For AlAs (zinc blende), we want a linear thermal expansion coefficient at 300 K of 2.8 ×10⁻⁶/K (within 0.1 ×10⁻⁶/K) and ask which pressure gives it. Calculations with PBEsol in Quantum ESPRESSO 7.5 were used to find out. Our choice was restricted to the settings we could actually run, which were 0, 0.5, 1, 1.5 and 2 GPa.

The run at 1.5 GPa comes out at 3.1 ×10⁻⁶/K. The result is too high. With only one point the direction is unclear, so we checked 2 GPa as well: 2.8 ×10⁻⁶/K. This is close enough to 2.8 ×10⁻⁶/K, and we are done after two runs.